**Finding the biaxial strain in the (001) plane that gives WSi2 (I4/mmm) a chosen volume per atom**

In this part I wanted to find out at which biaxial strain in the (001) plane the volume per atom of WSi2 (I4/mmm) reaches 13.62 Å³, within 0.04 Å³. To answer this I ran calculations with PBEsol in VASP. The settings available to me were -2, -1, 0, +1 and +2 %, and no others.

For a starting point I chose 0 %. This gave 13.38 Å³.
Because stretching a crystal usually gives it more volume, and my value was too low, I tried +1 % next and obtained 13.60 Å³.
Since this lies within the tolerance, I took it as the final result and stopped.